# Finding the biaxial strain in the (11-20) plane that gives ZrFe6Ge6 (P6/mmm) a target in-plane stress

We ask at which biaxial strain in the (11-20) plane the in-plane stress of ZrFe6Ge6 (P6/mmm) reaches 6.85 GPa, within 0.80 GPa. We answer this with r2SCAN calculations in VASP. Calculations are available only at -2.4, -1.2, +1.2 and +2.4 %.

Our first run uses −1.2 % and returns −3.95 GPa.

The result to date is too low. The next step follows from the fact that more stretching needs more tensile stress. Setting +2.4 % gives 6.61 GPa.

The target, 6.85 GPa, is thus met within the tolerance. In total the search took two runs.